We want to find the volume per atom that brings the pressure of Ta (bcc) to −8.2 GPa, give or take 0.5 GPa, using PBEsol+D3(BJ) in VASP. Runs can be done at 16.971, 17.082, 17.644 and 18.011 Å³, but not at any setting in between or beyond.

Our starting point is 18.011 Å³, which gives −10.2 GPa. So far the value is too low. Since a smaller volume means a higher pressure, the next setting to try is 17.644 Å³, which gives −8.2 GPa. That meets the target of −8.2 GPa. The search is complete after two runs.